We look for the biaxial strain in the (0001) plane at which ZrHfTiN3 (P3m1) has a mean nearest-neighbour distance of 2.164 Å. A deviation of up to 0.003 Å is accepted. The calculations use PET-OMAD-S in UPET. Runs can be carried out at -3, -1.5, 0, +1.5 and +3 % and at no other settings.

At 0 %, the first run gives 2.187 Å. The last value was too high. It is known that stretching a crystal usually moves its atoms apart. We therefore try -1.5 %. With this setting the result is 2.175 Å. By a linear estimate, the target lies at about -2.9 %. We take the nearest available setting, -3 %. The result is 2.162 Å. This value is close enough to 2.164 Å. The search ends after three runs.